# Finding a crystal with the right maximum zone-centre phonon frequency without LO shift among crystals of space group P3m1

The task is to find, among 13 crystals of space group P3m1, a crystal with a maximum zone-centre phonon frequency without LO shift of 276.52 cm⁻¹, to within 10.00 cm⁻¹, calculating one candidate at a time with PET-OMat-S in UPET.

Each candidate's bulk modulus is already known from earlier calculations, and the table below lists them:

| candidate | bulk modulus (GPa) |
|---|---|
| Al3CuIr | 132 |
| ZrTiMoN3 | 270 |
| FeCo2Ni | 155 |
| Cd2HgSeS2 | 49 |
| Cu2NCl | 60 |
| HfTaNb4N6 | 264 |
| Hf2CrCN2 | 225 |
| NbVCN | 290 |
| CuAgPt | 151 |
| TaNbMo2C2 | 241 |
| Ta2NbCo8Mo | 206 |
| AlGa3SbAs3 | 53 |
| NbMoN | 224 |

We lean on earlier results for crystals of space group P3m1 here, which show that those with a higher bulk modulus mostly also have a higher maximum zone-centre phonon frequency without LO shift.

The first candidate is NbVCN, with a maximum zone-centre phonon frequency without LO shift of 693.82 cm⁻¹. The value lies above the target. A crystal with a lower bulk modulus should help, so Cu2NCl (60 GPa) is next, giving 543.09 cm⁻¹. We're above the target, so we pick Cd2HgSeS2, whose bulk modulus of 49 GPa is lower. That gives 268.57 cm⁻¹. So this is the crystal we were looking for.